The question here is at which number of layers the band gap of SnSe (Pnma) comes to 0.71 eV, to within 0.01 eV. Calculations with rev-vdW-DF2 in Quantum ESPRESSO are used to find it. We are restricted here to a fixed set of settings, namely 1, 2, 3 and 4 layers.

We begin at 1 layer, which gives 0.97 eV. Too high at the first, end-of-range setting. That leaves settings on one side only. The next, 3 layers, gives 0.77 eV. Since the last step went the right way without going far enough, we take 4 layers, further along. It yields 0.71 eV. This is within the tolerance, so the search ends here.